## Screening crystals that contain magnesium for a set value of band gap

Goal: find which of 13 crystals that contain magnesium has a band gap of 1.28 eV, within 0.10 eV. Candidates are calculated one at a time with BLYP in SIESTA.

Earlier calculations have already provided the mean nearest-neighbour distance of every candidate:

| candidate | mean nearest-neighbour distance (Å) |
|---|---|
| MgCdS2 (P3m1) | 2.5391 |
| Mg2FeH6 (Fm-3m) | 1.7219 |
| LiMg (CsCl type) | 2.9844 |
| CaMgCuS3 (P-62m) | 2.4562 |
| MgTiN2 (P3m1) | 2.0574 |
| Mg2ZnO3 (P-3m1) | 2.1532 |
| MgNb2Pb3O9 (P-3m1) | 2.1693 |
| YMg (CsCl type) | 3.3110 |
| MgZn (Pmma) | 2.8404 |
| Mg2SeS (P3m1) | 2.5404 |
| LiMgP (P4/nmm) | 2.5427 |
| MgZn3Si4N8 (P1) | 1.8497 |
| YMg2 (P6/mmm) | 3.1485 |

Earlier results show that for crystals that contain magnesium the mean nearest-neighbour distance and the band gap mostly move in opposite directions: a larger mean nearest-neighbour distance, a smaller band gap. The choice follows this rule.

1. The first calculation, for CaMgCuS3, gives 0.00 eV.
2. This is too low, so next is a crystal with a smaller mean nearest-neighbour distance: MgZn3Si4N8, with 1.8497 Å. It gives 3.33 eV.
3. A straight line through the last two results meets the target at a mean nearest-neighbour distance of about 2.2231 Å, so we calculate MgNb2Pb3O9, the nearest remaining at 2.1693 Å, and get 2.64 eV.

With all three runs done, the search has not reached its target of 1.28 eV. The mean nearest-neighbour distance sought should fall between 2.1693 Å and 2.4562 Å, as the results and the search rule indicate, but the untried candidates all lie outside that range. The closest value, 0.00 eV, belongs to CaMgCuS3.